The aim is to find the pressure at which TiN (rock salt) has a lattice parameter a of 4.1606 Å, to within 0.0010 Å. Each trial setting is calculated with GFN1-xTB using tblite. Runs are available at 0, 1.5, 3 and 4.5 GPa and at no other settings.

At 0 GPa, the starting point, the calculation yields 4.1855 Å. The value obtained so far is too high. Since pressure usually shortens the lattice parameters, the next run uses 1.5 GPa, which gives 4.1768 Å. The linear estimate from the last two runs is about 4.3 GPa. The nearest setting we can use is 4.5 GPa, and it gives 4.1600 Å. With this result inside the tolerance, we stop after three runs.

The table below lists every run described above, in the order in which it was made.

| pressure (GPa) | a (Å) |
|---|---|
| 0 | 4.1855 |
| 1.5 | 4.1768 |
| 4.5 | 4.1600 |